### Search among crystals that contain gallium for a given formation energy

The question is which of 10 crystals that contain gallium reaches a formation energy of -0.423 eV/atom, with a tolerance of 0.030 eV/atom. Candidates are calculated individually with PBE in VASP 6.6.1. The following table gives the known mean atomic mass of each candidate.

\begin{tabular}{lrr}
\hline
candidate & structure & mean atomic mass (u) \\
\hline
Pr2Ga9Fe3 & Cmcm & 77 \\
BeAlGaO4 & P2\_1/m & 24 \\
Al2Ga2As3P & Fmm2 & 56 \\
GaCuAg5Sn & Pmm2 & 99 \\
V3Ga3PtRh2 & P-62m & 85 \\
Ta3Ga2CoC & Fd-3m & 108 \\
GaFe2Co & Heusler & 60 \\
Er2Mn2Ga3 & Pnma & 93 \\
YAlGa2N4 & Pm & 39 \\
YGaN2 & P3m1 & 47 \\
\hline
\end{tabular}

The choice is guided by earlier results for crystals that contain gallium: a higher formation energy is mostly found where the mean atomic mass is higher.

For the first candidate, GaCuAg5Sn, the formation energy comes out as 0.008 eV/atom. To bring the value down, V3Ga3PtRh2 is calculated next, with a lower mean atomic mass of 85 u. It yields -0.411 eV/atom. This crystal meets the target, which ends the search.